This part asks at which pressure the volume per atom of Pt7Si4 (Imm2) comes to 15.027 Å³, with a tolerance of 0.030 Å³. To answer this, calculations were run with optB88-vdW in SIESTA. Calculations can only be carried out at the following settings: 0, 2, 4 and 8 GPa.

The first run, at 0 GPa, gives 15.332 Å³. At this stage the value is too high. Since pressure lowers the volume per atom, the search moved to 2 GPa, and the calculation there gave 15.181 Å³. Drawing a straight line through the last two results puts the target at about 4.0 GPa. The closest available setting is 4 GPa, and there the value is 15.034 Å³. Since this lies within the tolerance, no further runs are needed.